We seek the strain along [0001] under uniaxial stress at which MgAl2GeC (P3m1) has a density of 3.47 g/cm³ (tolerance 0.01 g/cm³). The density is calculated with PBE, using Quantum ESPRESSO. We may carry out runs at -2.4, -1.2, 0, +1.2 and +2.4 % and at no intermediate or additional settings.

A first calculation at 0 % yields 3.44 g/cm³. At present the value is too low. It is known that stretching a crystal usually lowers its density, so the search moves to −2.4 %. This gives 3.49 g/cm³. Linearly, the target would lie at about −1.4 %. The closest setting available is −1.2 %. It gives 3.47 g/cm³. The result agrees with the target of 3.47 g/cm³ within the tolerance, so no further runs are needed.